Which of 10 crystals that contain selenium has a minimum direct gap of 2.01 eV, within 0.07 eV? To find out, I calculated the minimum direct gap for one candidate at a time. I used PBEsol+D3 in SIESTA. The crystal structures had been relaxed with PBEsol before these calculations. Each candidate has a known mean atomic mass. These values are given below.

| candidate | structure | mean atomic mass (u) |
|---|---|---|
| Al2CdSe4 | I-4 | 68.89 |
| NaLiAl2Se4 | C222_1 | 49.97 |
| Zn7Se2S5 | I-4m2 | 55.42 |
| Cd7HgSe8 | Cm | 101.20 |
| MgCdHgSe3 | P3m1 | 95.70 |
| ZnCd2SeS2 | I-4m2 | 72.22 |
| Cd5Te3Se2 | I-4m2 | 110.28 |
| Zn7Se6S | Imm2 | 68.82 |
| NaLiBi2Se4 | P4mm | 95.47 |
| Zn2CdSe2S | P3m1 | 72.20 |

The choice of candidate follows earlier results. For crystals that contain selenium, the minimum direct gap mostly falls as the mean atomic mass rises.

1. For the first run, I chose Zn2CdSe2S. Its calculated minimum direct gap is 1.33 eV.
2. The result falls short of the target. The next crystal needs a lower mean atomic mass. Zn7Se2S5 fits this with 55.42 u. Its result is 2.00 eV.

This crystal meets the target. No further candidates need to be checked.